Thickness of a hydrogen-capped film with (311) faces as a control on the minimum direct gap of Si (diamond)

This section traces a search for the thickness of a hydrogen-capped film with (311) faces at which the minimum direct gap of Si (diamond) equals 1.921 eV, within 0.040 eV, based on HSE06 calculations performed in VASP. Calculations are available only at the following settings: 6.6, 9.8, 13.1 and 16.4 Å.

We begin at 9.8 Å, where the calculation yields 2.156 eV. This is too high, and a single run does not show which way to go, so a second run is made at 16.4 Å. It gives 1.810 eV. The target lies between the results at 9.8 Å and 16.4 Å, so the next run is at 13.1 Å, between the two. It gives 1.919 eV. The value falls within the tolerance, and the search stops here, having used three runs.